MgSiN2 (P3m1): finding the share of Si replaced by Sn that gives a wanted volume per atom

The aim here is to find the share of Si replaced by Sn at which MgSiN2 (P3m1) has a volume per atom of 13.42 Å³, to within 0.20 Å³. The runs were done with PBE in the unnamed code. Calculations are available only at the following settings: 0, 25, 50, 75 and 100 %.

At 100 %, the starting point, the result is 14.46 Å³.

The first run sat at one end of the available settings and its value came out too high. That leaves only the settings on one side, so the next run uses 75 %, which gives 13.50 Å³.

The search is finished: the result lies within the tolerance, reached in two runs.